Search among crystals of four elements for a given mean nearest-neighbour distance

I searched 14 crystals of four elements for a mean nearest-neighbour distance of 2.13 Å within 0.03 Å. The mean nearest-neighbour distance of each candidate was computed individually with PET-MAD-S 1.6 in UPET.

For all candidates the mean atomic mass is known beforehand, as shown here.

```
candidate,structure,mean atomic mass (u)
ZnAl2P2I2,C2,62.2
Nb4Al2CN,P-3m1,56.5
Pd2Sb2TeSe,P2_1,110.5
AlInAsN,R3m,57.7
Zr2HfNbSi4,Pmmm,70.8
ScVGaAs,Pmn2_1,60.1
LiGaPdH6,P-31c,21.0
SrSc2SnO6,R32,39.2
ScP2S4Br,P4/mmm,39.4
Cs2YAgCl6,Fm-3m,67.5
Zr3Hf3CN5,P2/m,74.3
ZrTi2VC4,Pmmm,35.7
Ba2TiSnSe6,Pmm2,91.5
In3Au3As2N2,P4mm,111.3
```

For crystals of four elements, earlier results indicate that the mean nearest-neighbour distance is mostly larger where the mean atomic mass is higher. I chose the candidates accordingly.

A first calculation for ZnAl2P2I2 gave 2.41 Å. This is too high, so I turned to a crystal with a lower mean atomic mass: ZrTi2VC4, whose mean atomic mass is 35.7 u. It gave 2.15 Å. This crystal is the one that was sought, and the search ended after two runs.